Find one of 8 crystals that contain phosphorus whose minimum direct gap is 1.29 eV, within 0.05 eV. You compute the candidates one after another using PW91 in FLEUR. All calculations use geometries relaxed beforehand with PBE. You start from the known mean atomic masses of the candidates, listed below.

| candidate | structure | mean atomic mass (u) |
|---|---|---|
| Al2GaInP4 | P-4m2 | 45.30 |
| GaP | wurtzite | 50.35 |
| Mg4PCl5 | P-62m | 30.54 |
| Al2SbP | P-4m2 | 51.67 |
| In5AsP4 | I-4m2 | 77.29 |
| Al2AsP | P3m1 | 39.96 |
| BaCu2PBr | I4mm | 75.06 |
| AlGa2As2P | P3m1 | 57.87 |

Among crystals that contain phosphorus, those with a higher mean atomic mass mostly have a smaller minimum direct gap in earlier results, and this guides our choice. For AlGa2As2P, the first candidate, you obtain 0.74 eV. To raise the value, you take Al2GaInP4, with a lower mean atomic mass (45.30 u), and obtain 1.63 eV. From a linear estimate, the target sits at a mean atomic mass of about 50.10 u. GaP, with 50.35 u, is the nearest candidate left and gives 1.26 eV. That matches the target of 1.29 eV, and the search ends after three runs.